## Search for a target band gap among films that contain sodium

The aim is to find, among 13 films that contain sodium, one with a band gap of 3.03 eV to within 0.10 eV. Candidates are calculated one after another using r2SCAN in the unnamed plane-wave code. Each candidate's mean nearest-neighbour distance, from earlier calculations, appears in the table below.

```
candidate        crystal structure    film  mean nearest-neighbour distance (Å)
NaPb3(111)              Cu3Au type   8.4 Å                               3.3727
NaBiO3(11-20)                  R-3  11.2 Å                               2.1166
Na2Be2O3(001)               P2_1/c  12.3 Å                               1.7780
NaCoO2(11-20)                 R-3m   7.2 Å                               1.9724
NaTaO3(11-20)                  R3c   5.5 Å                               1.9726
Na6ZnSn2(010)                 C2/m   8.2 Å                               2.9035
Na3Ag2Cl5(010)                Immm  11.0 Å                               2.7447
NaCdSb(010)                   Pnma  11.8 Å                               2.9591
NaIO4(001)                  I4_1/a   8.5 Å                               1.8888
NaNbO3(11-20)                  R3c  11.0 Å                               1.9644
NaSb(001)                   P2_1/c  11.0 Å                               3.0323
Na2LiRh3O6(010)               C2/m  14.1 Å                               2.0793
Na2CdSi(110)                 F-43m  12.3 Å                               2.8799
```

For films that contain sodium, earlier results indicate that the band gap is mostly smaller where the mean nearest-neighbour distance is larger. This trend guides the choice.

The search starts with Na2CdSi(110), whose band gap is found to be 0.00 eV.

A smaller mean nearest-neighbour distance is needed after this low result, and Na2Be2O3(001), at 1.7780 Å, is calculated next, giving 3.66 eV.

A linear estimate puts the target at a mean nearest-neighbour distance of about 1.9677 Å. Of the remaining crystals, NaNbO3(11-20) is nearest, at 1.9644 Å, and it yields 3.05 eV.

In total three runs were needed to find the crystal that was looked for.